Mg3Te2Se (Imm2): strain along [100] under uniaxial stress required for a target band gap

For Mg3Te2Se (Imm2), the aim is a band gap of 2.12 eV, within 0.01 eV, by adjusting the strain along [100] under uniaxial stress. Each run is calculated with PBEsol+D3(BJ) in Quantum ESPRESSO 7.5. Structural relaxation had been carried out separately, with PBEsol. No settings other than -1.5, 0, +1.5 and +3 % were accessible to the calculations.

Starting at 0 %, the result is 2.05 eV. The value falls short of the target, and the way to go is not yet known. A run at +1.5 % gives 2.12 eV. The search thus ends after two runs, the target of 2.12 eV being met within the tolerance.